### Screening crystals that contain bromine for a target mean nearest-neighbour distance

To find a crystal among 12 crystals that contain bromine whose mean nearest-neighbour distance equals 2.1186 Å within 0.0500 Å, we calculated the mean nearest-neighbour distance candidate by candidate using optB88-vdW in CP2K 2026.2. The known values of the mean atomic mass for the candidates are collected in the following table.

```
candidate   structure  mean atomic mass (u)
KBrF4          I4/mcm                    32
K2PdBr3Cl        Amm2                    66
CsPbI2Br         Pmmm                   135
ZrBr             R-3m                    86
InSnPBr           R3m                    86
Cd3Br3ClF2       Fmm2                    72
CsSnI2Br         Pmmm                   117
Cs2SeBrF6       Fm-3m                    54
TiBr2F2          Cmmm                    49
AuBr         P4_2/ncm                   138
GeIBr            P3m1                    93
Cs2PtBr6        Fm-3m                   104
```

Since earlier results for crystals that contain bromine show that a larger mean nearest-neighbour distance is mostly found where the mean atomic mass is higher, the search was directed accordingly. The search started with Cd3Br3ClF2, whose mean nearest-neighbour distance comes out as 2.4263 Å. As the value lies above the target, the search continued with TiBr2F2, which has a lower mean atomic mass of 49 u and gives 2.1374 Å. With agreement within the tolerance, this crystal is the one sought, found after two runs.